The task is to identify, among 10 crystals of space group Pm-3m, a crystal whose density equals 6.81 g/cm³ within 0.10 g/cm³. Calculations are performed with rev-vdW-DF2 in Quantum ESPRESSO for one candidate at a time.

The candidates are listed below together with their mean atomic mass, which is known beforehand.

| candidate | mean atomic mass (u) |
|---|---|
| Mg3CdO4 | 31.2 |
| Bi | 209.0 |
| In | 114.8 |
| Mg4Se3S | 45.8 |
| P | 31.0 |
| Se | 79.0 |
| Sb | 121.8 |
| As | 74.9 |
| Sn | 118.7 |
| Si | 28.1 |

In earlier results for crystals of space group Pm-3m, those with a higher mean atomic mass have mostly shown a higher density too, and the selection of candidates relies on this.

1. The search starts with As, whose density is calculated to be 6.17 g/cm³.
2. This is too low, so the next candidate should have a higher mean atomic mass. We choose Se, whose mean atomic mass is 79.0 u, and obtain 5.84 g/cm³.
3. The result for Se moved away from the target, contrary to the rule of thumb, so the mean atomic mass is evidently not the only factor. The search continues nonetheless. Because the last result is too low, we move to Sn, whose mean atomic mass of 118.7 u is higher. The calculation yields 6.76 g/cm³.

This lies within the tolerance around the target of 6.81 g/cm³, so this crystal is the one sought, found after three runs.